Adjusting the biaxial strain in the (001) plane to set the band gap of TaNbO5 (P2/m)

We seek the biaxial strain in the (001) plane at which TaNbO5 (P2/m) has a band gap of 1.855 eV, to within 0.006 eV, and determine it with PBEsol calculations in GPAW. Only a discrete set of settings can be examined here, namely -1.5, -0.75, 0, +0.75 and +1.5 %.

At +1.5 %, the starting point, the result is 1.775 eV. Because the opening run used a setting at the end of the range and fell short, every remaining candidate lies on a single side of it. We take 0 % next and obtain 1.792 eV.

The step was in the right direction but too short. A run further on, at -1.5 %, gives 1.899 eV. By a linear estimate from the two latest runs the target lies at about -0.88 %, so the next run is made at -0.75 %, the nearest setting available. It gives 1.858 eV. The run at -0.75 %, giving 1.858 eV, meets the target of 1.855 eV. In all, four runs were needed.